Let us find, among 10 films that contain selenium, one whose minimum direct gap is 0.836 eV within 0.080 eV. We calculate the candidates one by one with PBEsol in VASP.

For each candidate, the mean nearest-neighbour distance is known from earlier calculations and is shown in the table.

| candidate | crystal structure | film | mean nearest-neighbour distance (Å) |
|---|---|---|---|
| Cd4TeSeS2(010) | Cm | 10.7 Å | 2.55 |
| MgZnSeS(11-20) | R3m | 6.0 Å | 2.36 |
| MgCd3Se3S(11-20) | R3m | 10.6 Å | 2.54 |
| PbSe(001) | rock salt | 12.2 Å | 2.87 |
| Pb3TeSe2(001) | Immm | 19.8 Å | 2.98 |
| Li2Se(111) | antifluorite | 17.2 Å | 2.56 |
| Zn5SeS4(010) | Cm | 7.7 Å | 2.28 |
| Zn5Te2Se3(100) | Imm2 | 6.2 Å | 2.44 |
| Mg2SeS(100) | Pmmn | 5.6 Å | 2.56 |
| Pb2SeS(100) | P4/nmm | 6.4 Å | 2.69 |

For films that contain selenium, earlier results show the mean nearest-neighbour distance and the minimum direct gap mostly moving in opposite directions, so a larger mean nearest-neighbour distance suggests a smaller minimum direct gap. That guides our choice. Our first calculation is for Zn5SeS4(010), and it gives a minimum direct gap of 2.350 eV. Too high a result points to a larger mean nearest-neighbour distance, and Li2Se(111), at 2.56 Å, is calculated next, yielding 3.204 eV. This time the rule of thumb failed: Li2Se(111) took us further from the target. The mean nearest-neighbour distance alone does not decide the outcome. Since the result exceeds the target, the next candidate has a larger mean nearest-neighbour distance. This is Pb3TeSe2(001) (2.98 Å), which gives 0.184 eV. The last two results define a straight line that meets the target at a mean nearest-neighbour distance of around 2.89 Å. The nearest remaining crystal is PbSe(001) (2.87 Å), which gives 0.841 eV. This crystal meets the target, and we have found it after four runs.